The question is which share of Ca replaced by Pb gives CaSe (rock salt) a heat capacity at 300 K of 24.7 J/(K·mol of atoms), within 0.1 J/(K·mol of atoms). It was answered by calculations with PET-OMAD-S in UPET 0.3.1. Calculations are available only at the following settings: 0, 25, 50, 75 and 100 %.

The search begins at 0 %, which gives 24.3 J/(K·mol of atoms).

The first run sat at one end of the available settings and its value came out too low. That leaves only the settings on one side, so the next run uses 50 %, which gives 25.1 J/(K·mol of atoms).

A straight-line estimate through the last two runs lands at about 25 %. Since 25 % is the nearest available setting, that was run next, giving 24.6 J/(K·mol of atoms).

The search is finished: the result lies within the tolerance, reached in three runs.